Calculations with HSE06@PBE in GPAW 26.7.0 are used to find the thickness of a film with (0001) faces that brings the band gap of SiO2 (P3_121) to 5.664 eV, within 0.008 eV. All structures come from an earlier relaxation with PBEsol. Calculations are available only at the following settings: 7.3, 9.1, 10.9 and 12.7 Å.

Starting at 12.7 Å, the value comes out as 5.694 eV. Because the first setting lay at the limit of the range and the value came out too high, only one side is left to search. The run at 10.9 Å gives 5.664 eV. The result meets the target of 5.664 eV within the tolerance, so no further run is needed. The search took two runs.